This section determines which thickness of a film with (10-10) faces brings the work function of LiC6 (P6/mmm) to 6.24 eV within 0.04 eV, using PBE in GPAW. The crystal structures used in these calculations had previously been relaxed with PBEsol. Calculations are available only at 3.7, 7.5, 11.2 and 14.9 Å.

A first calculation at 14.9 Å yields 5.47 eV. A value that is too low at the extreme setting of the range leaves only one direction open. The search continued with 11.2 Å and obtained 5.49 eV. The direction was right, but the step fell short, so the search proceeds to 7.5 Å. The result is 5.55 eV. This moved toward the target without reaching it. Continuing in the same direction to 3.7 Å gives 6.24 eV. The value falls within the tolerance, which ends the search after four runs.